Question: which pressure brings the band gap of K2NaInF6 (Fm-3m) to 6.7 eV, within 0.1 eV? Method: PBEsol in the unnamed plane-wave code. Only -2, -1, 0, 1.8, 4.2, 9, 18, 30, 45 and 60 GPa can be used as settings.

The first run, at 9 GPa, gives 6.0 eV. Too low. A single run cannot show the direction, so 18 GPa is tried next. It gives 6.3 eV. The next setting comes from a straight line through the last two runs, which gives about 30.0 GPa. The nearest available choice is 30 GPa. The run there gives 6.7 eV. The search ends here, after three runs. The result is within the tolerance.